### How the density of SiO2 (P4_12_12) responds to strain along [110] under uniaxial stress

The target is a density of 2.27 g/cm³ for SiO2 (P4_12_12), with a tolerance of 0.01 g/cm³. The setting varied is the strain along [110] under uniaxial stress. Each run uses PET-OMAD-S in UPET 0.3.1. The set of possible settings was limited to -1, 0, +1 and +2 %.

A first calculation at +1 % returns 2.21 g/cm³. The result so far is too low. It is known that stretching a crystal usually lowers its density. The next run therefore uses 0 %. It gives 2.24 g/cm³. The last two runs suggest, on a straight line, a setting of about -1.0 %. The closest available choice is -1 %, which gives 2.27 g/cm³. This value meets the target of 2.27 g/cm³ within the tolerance. The search is complete.

Each run mentioned so far appears in the table below. Rows follow the order in which the runs were made.

```
strain (%)  density (g/cm³)
1                      2.21
0                      2.24
-1                     2.27
```